Finding a target band gap among crystals that contain indium

Our goal is a band gap of 0.74 eV, within 0.07 eV, and the candidates are 10 crystals that contain indium. Each is calculated separately with r2SCAN+rVV10 using VASP. It should be kept in mind that the geometries come from a prior relaxation with PBE. For each candidate, the mean atomic mass is known in advance, as shown in the following table.

```
candidate  structure  mean atomic mass (u)
InFe3O6           R3                 37.83
InNiAg      P6_3/mmc                 93.79
Li2LuIn      Heusler                 75.92
InAg9SnSb       P4mm                110.51
GaInCu2O4      P-3m1                 46.95
InCuC2O6         R-3                 29.84
AlInSbP          R3m                 73.63
MgGaInO4         R3m                 38.98
ZnIn2O4       spinel                 51.29
In4Sb3P        P-43m                106.94
```

For crystals that contain indium, earlier results suggest that the mean atomic mass and the band gap tend to move in opposite directions: a higher mean atomic mass mostly comes with a smaller band gap. This guides the choice of candidates. For the first candidate, MgGaInO4, the band gap is found to be 2.44 eV. That result is too high, so a crystal with a higher mean atomic mass comes next: InNiAg, whose mean atomic mass is 93.79 u. It gives 0.00 eV. A straight line through the last two results puts the target at a mean atomic mass of about 77.17 u. Of the candidates left, Li2LuIn comes nearest, at 75.92 u, and it gives 0.00 eV. Since the value lies below the target, we turn to a crystal with a lower mean atomic mass, namely GaInCu2O4 with 46.95 u, and obtain 0.59 eV. The results gathered so far, read alongside the rule that steered the search, point to a mean atomic mass somewhere between 38.98 u and 46.95 u for the crystal we are looking for. None of the remaining candidates lies in that range, so the search stops here. Of all the crystals computed, GaInCu2O4 came nearest, at 0.59 eV.